Effective electron mass among crystals that contain magnesium

We look among 8 crystals that contain magnesium for one with an effective electron mass of 0.361 mₑ, within 0.008 mₑ. Each candidate is calculated separately with GLLB-SC in GPAW. Each crystal structure was first relaxed with PBEsol, and the calculations started from these geometries.

Earlier calculations give the band gap of each candidate, as listed in the table below.

| candidate | structure | band gap (eV) |
|---|---|---|
| MgZnSe2 | R3m | 3.0 |
| MgZn2SeS2 | I-4m2 | 3.6 |
| MgZnTeSe | R3m | 2.9 |
| MgSnO3 | R-3 | 5.3 |
| Mg5HgSe5S | Cm | 3.0 |
| Mg3ZnSeS3 | Pmm2 | 4.8 |
| MgZnPI | Pm | 1.8 |
| Mg6P3BrCl2 | R32 | 3.2 |

In earlier work on crystals that contain magnesium, crystals with a larger band gap mostly had a larger effective electron mass. We rely on this trend, within crystals that contain magnesium, to pick the next candidate.

Starting with MgZnPI, we find an effective electron mass of 0.260 mₑ.

As the value falls short of the target, the next candidate is chosen with a larger band gap. This is Mg6P3BrCl2 (3.2 eV), which yields 0.359 mₑ.

This crystal matches the target of 0.361 mₑ, and the search ends after two runs.